Using BLYP in SIESTA 5.4.2, we calculate the band gap of 10 crystals that contain germanium one by one until one reaches 3.689 eV, within 0.100 eV. Before these calculations, the structures had been relaxed with another method, r2SCAN. The following table gives the known mean atomic mass of every candidate.

| candidate | mean atomic mass (u) |
|---|---|
| WSiGe (C2/m) | 94.9 |
| ZnCu2GeTe4 (I-42m) | 96.9 |
| Ge3PbO8 (C2/m) | 46.1 |
| VMo4Si2Ge (I4/mcm) | 70.4 |
| ZnCu2GeTe4 (Ama2) | 96.9 |
| MgGeSeC (Pmm2) | 47.0 |
| Si18GeSn (Cm) | 34.8 |
| SiGeO4 (P-3m1) | 27.5 |
| Ni7PdSi4Ge4 (Pm) | 57.5 |
| Ca2GeO4 (Pbam) | 31.0 |

To choose among the candidates, we use what earlier results for crystals that contain germanium show: a higher mean atomic mass mostly comes with a smaller band gap.

We begin with Ca2GeO4. Its band gap comes out as 2.859 eV. That is too low, so the next candidate has a lower mean atomic mass: SiGeO4, with 27.5 u. It gives 3.708 eV. With this result the search is complete, and this is the crystal that was looked for.